Here is the search for a longitudinal speed of sound of 6.36 km/s, within 0.10 km/s, among 12 crystals that contain aluminium. The longitudinal speed of sound was calculated for one candidate at a time, with PET-OMAD-S in UPET 0.3.1. For each candidate, the mean nearest-neighbour distance is known from earlier work, and I've listed it below.

| candidate | mean nearest-neighbour distance (Å) |
|---|---|
| Al3Ga3As5N (P31m) | 2.2235 |
| Al4AsP3 (P3m1) | 2.3831 |
| Al2GaSb2As (I-4m2) | 2.5678 |
| Al3SbAs2 (I-4m2) | 2.5061 |
| Al2InSbP2 (Cm) | 2.4393 |
| MgAl2GeN4 (I-4) | 1.9089 |
| YSc2AlN4 (Pm) | 2.0315 |
| Al4CuRu (P4/mmm) | 2.5107 |
| AlIn3Hg2Se8 (C2) | 2.5413 |
| SrAl2 (cubic Laves) | 3.0630 |
| Al4CuIr (Pmmn) | 2.5036 |
| Al8Cu3Ir (C222) | 2.5286 |

Past results for crystals that contain aluminium show the mean nearest-neighbour distance and longitudinal speed of sound moving in opposite directions for the most part, with a larger mean nearest-neighbour distance generally meaning a lower longitudinal speed of sound. That shaped the order of the search.

1. The first candidate was Al4CuIr, with a longitudinal speed of sound of 5.04 km/s.
2. Too low, so I moved to a crystal with a smaller mean nearest-neighbour distance, namely Al3Ga3As5N (2.2235 Å), which gave 5.35 km/s.
3. That is too low, so the next candidate had a smaller mean nearest-neighbour distance: YSc2AlN4, at 2.0315 Å. It gave 7.24 km/s.

I've come to the end of the search without finding a match. Going by the results so far and the rule we've been searching by, the crystal we want should have a mean nearest-neighbour distance between 2.0315 Å and 2.2235 Å, but none of the candidates I haven't yet tried falls in that range. Over three runs in all, the nearest I got was YSc2AlN4, at 7.24 km/s.